## Tuning the work function of Zr2CS (P6_3/mmc) by thickness of a film with (11-20) faces

This section asks which thickness of a film with (11-20) faces gives Zr2CS (P6_3/mmc) a work function of 3.39 eV, within 0.02 eV, and answers it with r2SCAN+rVV10 calculations in VASP 6.6.1. Relaxation of the crystal structures had been done with PBE before the present calculations. Calculations can be done at 3.4, 5.1, 6.8 and 8.6 Å and at no other setting.

The search begins at 8.6 Å, with a result of 3.23 eV. A value that is too low at the outermost setting leaves a single direction open. The search therefore continues with 6.8 Å and obtains 3.34 eV. The last change went the right way without reaching the target. Continuing to 3.4 Å gives 4.01 eV. The results at 3.4 Å and 6.8 Å enclose the target. The next run is therefore at 5.1 Å, between them, and yields 3.40 eV. This is within the tolerance, and the search ends.

The table below lists every run described above, in the order in which it was made.

```
thickness (Å)  work function (eV)
8.6                          3.23
6.8                          3.34
3.4                          4.01
5.1                          3.40
```